Calculations with PBEsol in VASP are used to find the biaxial strain in the (001) plane at which the minimum direct gap of Zr3HfO8 (Amm2) comes to 4.311 eV, allowing a deviation of 0.009 eV. It should be understood that results can be obtained solely at -3, -2, -1 and 0 %.

A first calculation at 0 % yields 4.183 eV. The search began at a setting at the edge of the range, where the value proved too low. This leaves settings on a single side, of which -1 % comes next. Its result is 4.244 eV. A linear estimate from the last two results places the target near -2.1 %. The run is therefore made at -2 %, the closest setting available, and yields 4.306 eV. It agrees with the target of 4.311 eV within the tolerance, which concludes the search.